Locating the strain along [010] under uniaxial stress that gives Mg4ZnPd (C2/m) a chosen transverse strain

For Mg4ZnPd (C2/m), the question is which strain along [010] under uniaxial stress gives a transverse strain of -0.352 %, to within 0.030 %. It is answered with PBE calculations in GPAW. Only the following settings can be calculated: -1, -0.5, +0.5 and +1 %.

First run: -0.167 % at +0.5 %.

+1 % is chosen next because the value is too high and a crystal that is stretched in one direction usually shrinks across it. It gives -0.336 %. This is within the tolerance, so the search ends.